Among 10 crystals that contain platinum, which one reaches a mean nearest-neighbour distance of 2.679 Å, within 0.010 Å? Calculations with r2SCAN in the unnamed code go through them one at a time. Each candidate's mean atomic mass is already available. Here they are.

```
candidate           mean atomic mass (u)
Cd3Ni2AgPtSn3 (Pm)                111.37
PtRhMo6 (Pm-3)                    109.21
Y3ScPt4Bi4 (P-43m)                160.66
Pt4Mo (I4/m)                      175.25
ZnPt3O4 (Pm-3n)                    89.33
PtRhRu2 (I4/mmm)                  125.03
CuPt (WC type)                    129.31
Al10Ni3PtRh (Pm)                   49.59
Pt2Si (I4/mmm)                    139.41
TiPtSi2 (Pmc2_1)                   74.78
```

Previous results for crystals that contain platinum point to a simple pattern. Where the mean atomic mass is higher, the mean nearest-neighbour distance is mostly larger as well, and the search follows that. For the first candidate, ZnPt3O4, the calculated mean nearest-neighbour distance is 2.087 Å. Below target. Next is Pt4Mo, chosen for its higher mean atomic mass (175.25 u), and it gives 2.743 Å. Using a linear estimate, a mean atomic mass of about 166.87 u should hit the target. The best match left is Y3ScPt4Bi4, with 160.66 u, and its result is 2.855 Å. Against the rule of thumb, Y3ScPt4Bi4 took the result further from the target. Clearly mean atomic mass is not the whole story, and we continue. Since the result exceeds the target, the next candidate is PtRhRu2, with a lower mean atomic mass of 125.03 u. Its result is 2.685 Å. That is a match, which ends the search after four runs.